## Which of the point defects in crystals that contain nitrogen reaches the wanted change in volume per atom

Target: a change in volume per atom of 12.746 % ± 0.200 %, among 12 point defects in crystals that contain nitrogen. Each change in volume per atom is calculated individually with PET-MAD-S 1.6 in UPET.

Known values of distance to the site's neighbours from earlier calculations are collected here for all candidates.

| candidate | crystal structure | defect | mean distance to neighbours (Å) |
|---|---|---|---|
| NaCNO | R3m | Mg-doped, cell of 32 atoms | 2.160 |
| Ta3CrMo2N6 | P3m1 | 16.7% O | 2.285 |
| HfN | rock salt | Sn-doped, cell of 54 atoms | 2.279 |
| Hf2Ti3CN4 | I4mm | 25% Zr | 2.241 |
| Ga3AlN4 | P-43m | B-doped, cell of 32 atoms | 1.652 |
| Zr3Hf2NbN6 | P3m1 | 16.7% Ta | 2.232 |
| Zr4HfC2N3 | R3m | B-doped, cell of 30 atoms | 2.360 |
| TiVCN | R3m | 14.3% O | 2.214 |
| YSc2In2N5 | R3m | 20% Si | 2.828 |
| WMo3N4 | P-3m1 | 25% O | 2.265 |
| La2Hf3CN4 | R-3m | 8.33% O | 2.329 |
| In8As5N3 | I-4m2 | Te-doped, cell of 32 atoms | 2.775 |

For point defects in crystals that contain nitrogen, earlier results link a larger distance to the site's neighbours to a larger change in volume per atom in most cases. This trend guides which candidate is tried next.

Starting with Ta3CrMo2N6 with 16.7% O, we obtain a change in volume per atom of 0.172 %. Since the value is too low, we choose YSc2In2N5 with 20% Si, whose distance to the site's neighbours is larger at 2.828 Å. The result is 12.879 %. It is the crystal that was looked for, found after two runs.